So here's the problem: of 8 crystals of space group R3m, which one has a minimum optical phonon frequency of 50.96 cm⁻¹, to within 4.00 cm⁻¹? We'll compute the minimum optical phonon frequency one candidate at a time, with LDA in the unnamed code. Earlier calculations give us the mean nearest-neighbour distance for each candidate. They are collected here:

```
candidate	mean nearest-neighbour distance (Å)
Al2InBAs4	2.318
ZrNbSiN	2.302
Lu3GaInN5	2.270
AlGaBiAs	2.514
ZrTaSiN	2.294
ZrVSiN	2.196
GaInSeS	2.470
Zn2AsBr	2.396
```

Earlier results for crystals of space group R3m show that those with a larger mean nearest-neighbour distance mostly have a lower minimum optical phonon frequency. That gives us a way to choose the next candidate.

First we calculate ZrNbSiN. The result is 150.17 cm⁻¹. The value is above the target, so we move to GaInSeS, with its larger mean nearest-neighbour distance of 2.470 Å. It gives 51.27 cm⁻¹. That meets the target of 50.96 cm⁻¹ within the tolerance, so this crystal is the answer. The search took two runs.